The task: among 12 crystals that contain indium, find one whose estimated Vickers hardness is 5.62 GPa, within 0.09 GPa. We run GFN1-xTB in tblite for one crystal at a time.

Earlier calculations give the bulk modulus of each candidate. Here they are.

```
candidate       structure  bulk modulus (GPa)
InB3P4              I-42m              120.16
Ga3In3AsP5             Cm               69.21
Al5InP6                Cm               68.90
Al2InP3              P3m1               69.39
AlIn3P3N             P3m1               68.29
Al5InAs4P2           Pmm2               67.97
Al4GaInAs6           C222               63.64
Ga5InP6                Cm               70.93
Al8GaInP10             Cm               69.45
GaInAs2             P-4m2               59.16
Al6Ga4In2As3P9         P1               68.66
Al3In4P7              R3m               68.69
```

We can lean on earlier results for crystals that contain indium. In those, crystals with a higher bulk modulus mostly had a higher estimated Vickers hardness. The choice follows this trend.

First up is Al5InP6, with an estimated Vickers hardness of 5.03 GPa. This is too low, so we go to a crystal with a higher bulk modulus. That is Ga5InP6, with 70.93 GPa. Its result is 5.61 GPa. So the search ends here, after two runs. This is the crystal we wanted.